We search for the pressure at which the density of SiGe (C2/c) reaches 3.966 g/cm³ within 0.004 g/cm³, using r2SCAN calculations in GPAW. The available settings are limited to 0, 0.5, 1, 1.5 and 2 GPa.

Our starting point is 0.5 GPa, with a result of 3.918 g/cm³.

The current value is too low. Since pressure raises the density, the next run uses 1.5 GPa and gives 3.963 g/cm³. This satisfies the tolerance, and the search concludes.